The question is: what strain along [001] under uniaxial stress brings the mean nearest-neighbour distance of Rb2S (antifluorite) to 3.362 Å, to within 0.001 Å? The calculations use r2SCAN in GPAW. The available settings are 0, +0.75, +1.5 and +2.25 %. Values between them cannot be run.

Starting at 0 %, the calculation gives 3.359 Å.

The next run uses +1.5 % and gives 3.366 Å. This choice follows from two facts: the value so far is too low, and stretching a crystal usually moves its atoms apart.

The linear estimate from the last two runs is about +0.64 %. At +0.75 %, the nearest available setting, the result is 3.362 Å.

This is within the tolerance, so the search ends.

The table below lists all runs described above, in the order in which they were made.

| strain (%) | mean nearest-neighbour distance (Å) |
|---|---|
| 0 | 3.359 |
| 1.5 | 3.366 |
| 0.75 | 3.362 |